# Screening crystals that contain lithium for a target formation energy

I search 9 crystals that contain lithium for a formation energy of -0.42 eV/atom, within 0.10 eV/atom. Each candidate gets its own PBEsol calculation in VASP 6.6.1. The mean nearest-neighbour distance of each candidate is known from earlier calculations and appears in the table below.

```
candidate,mean nearest-neighbour distance (Å)
LiHf2FeO6 (Amm2),1.947
LiAgPbN2 (P-4m2),2.253
LiCO2 (P2_1/c),1.448
CaLiF3 (cubic perovskite),2.001
Li2SnCl6 (Fm-3m),2.645
LiScZr2O6 (C2/m),2.006
LiFeAs (P4/nmm),2.431
LiLaZn4Ge4 (P4mm),2.604
LiAg3S2 (Ibam),2.352
```

I let earlier results for crystals that contain lithium guide the choice. In those, the formation energy is mostly higher where the mean nearest-neighbour distance is larger.

I start with LiCO2, which gives -1.67 eV/atom. Too low, so I move to a larger mean nearest-neighbour distance. LiHf2FeO6 has 1.947 Å and comes out at -2.50 eV/atom. Against the rule of thumb, LiHf2FeO6 takes me further from the target. Clearly more than the mean nearest-neighbour distance matters. Since the result lies below the target, I pick LiFeAs, whose mean nearest-neighbour distance is larger at 2.431 Å. It gives -0.48 eV/atom. This meets the target -0.42 eV/atom within the tolerance, and the search ends with this crystal.